**Screening crystals that contain aluminium for a chosen longitudinal speed of sound**

The target is a longitudinal speed of sound of 4.88 km/s, within 0.20 km/s. The candidates are 11 crystals that contain aluminium. Each run uses PET-OMat-S in UPET on one candidate.

The mean atomic mass is known for all candidates. The table lists it.

```
candidate       structure  mean atomic mass (u)
AlTlAsP              Pmm2                  84.3
AlBAsN               P3m1                  31.7
ScAl2GaN4              Cm                  28.1
Al7Sb2As2P3           R3m                  48.2
ScAl3Ga4N8             Pm                  32.3
Al3Cu          Cu3Au type                  36.1
Al8Sn3C3             C2/m                  43.4
AlGaCu       half-Heusler                  53.4
TiAlBi2O6              R3                  58.9
InAlN2              P-4m2                  42.5
Zn4Al5Au               Cm                  59.3
```

Among crystals that contain aluminium, a higher mean atomic mass mostly goes with a lower longitudinal speed of sound. The search uses this to pick candidates.

1. Zn4Al5Au is calculated first. It gives 4.04 km/s.
2. This result is too low. A crystal with a lower mean atomic mass is therefore next. This is AlGaCu, with a mean atomic mass of 53.4 u. It gives 4.80 km/s.

This value is close enough to the target. No further crystal is checked.